# How I found the biaxial strain in its plane for a chosen band gap in Ga2SeS (single layer)

The question is at which biaxial strain in its plane the band gap of Ga2SeS (single layer) reaches 1.826 eV, within 0.030 eV. I answered it with PBE calculations in VASP. The only settings I can do runs at are 0, +1, +2 and +3 %.

First I tried 0 %. That gives 2.035 eV. With the first run placed at one end of the range of settings and its result too high, all remaining candidates lie on a single side. Among them, +2 % comes next, and it gives 1.629 eV. The straight line through the last two results hits the target around +1.0 %. The closest setting is +1 %, and that gives 1.836 eV. +1 % meets the target with 1.836 eV, so I stopped there after three runs.